We have 12 crystals of space group Pm and want one with an effective hole mass of 1.2 mₑ, allowing 0.1 mₑ. Calculations with PBE in SIESTA 5.4.2 are made for one candidate at a time. For each candidate, the table lists the minimum direct gap from earlier calculations.

```
candidate   minimum direct gap (eV)
AlGa2TlP4                       0.7
La2Y2N3F3                       2.5
Ga3InP4                         0.9
LiAgCO3                         2.4
Al2Ga2AsP3                      1.4
Ta3VO10                         1.5
MgZnO2                          1.8
MgZn3SeS3                       2.0
LuYSc2O6                        3.3
HfSiC2                          0.5
MgCd3SeS3                       1.3
AlGa3In2N6                      0.7
```

Among crystals of space group Pm, a larger minimum direct gap has mostly gone together with a larger effective hole mass in earlier results, and this guides our choice.

Starting with Al2Ga2AsP3, we obtain 0.3 mₑ. Too low, then, and so the next candidate should have a larger minimum direct gap. We take LiAgCO3 (2.4 eV) and find 1.1 mₑ. This value is within the tolerance, so this crystal is the one we wanted.